At what pressure does the band gap of K5ICl4 (R-3m) reach 4.14 eV, to within 0.03 eV? We answer this with calculations using LAK in VASP 6.6.1. The crystal structures used here had been relaxed beforehand with PBEsol. We can carry out runs at 0, 1, 2 and 4 GPa and at no other settings.

We begin at 0 GPa and obtain 3.98 eV. An extreme setting was used first, and it produced a value below what we want. The search can only go one way from there. The next run, with 1 GPa, gives 4.13 eV. This result lies within the tolerance, which completes the search.